Adjusting biaxial strain in the (001) plane to reach a set mean nearest-neighbour distance for HfSnO4 (Cmmm)

Calculations with PBEsol in VASP 6.6.1 are used to find the biaxial strain in the (001) plane at which the mean nearest-neighbour distance of HfSnO4 (Cmmm) equals 2.050 Å to within 0.002 Å. No settings other than -2.25, -1.5, -0.75 and 0 % can be run.

A first run at 0 % gives a value of 2.073 Å.

Status: the value is too high. It is known that stretching a crystal usually moves its atoms apart. Setting -1.5 % lies on the side this indicates, and its result is 2.049 Å.

That meets the target of 2.050 Å within the set tolerance, so no further runs are needed.

Exactly 2.050 Å would correspond to about -1.438 %, by interpolation between runs.